This section locates the biaxial strain in the (001) plane at which the calculated density of TaNbAsP (Imm2) equals 9.59 g/cm³, within 0.01 g/cm³. All runs use PET-OMAD-S in UPET 0.3.1. Runs can be carried out only at 0, +0.8, +1.6 and +2.4 %, with no intermediate settings.

We start at +2.4 % and obtain 9.42 g/cm³. +0.8 % is chosen next because the value is too low and stretching a crystal usually lowers its density. This run gives 9.57 g/cm³. The last step went in the right direction but not far enough, so 0 % is next. It gives 9.64 g/cm³. The search ends without a matching setting. Adjacent settings 0 % and +0.8 % bracket the target of 9.59 g/cm³, yet both miss the tolerance. The nearer result belongs to +0.8 % (9.57 g/cm³), and interpolation gives an estimate of about +0.57 %.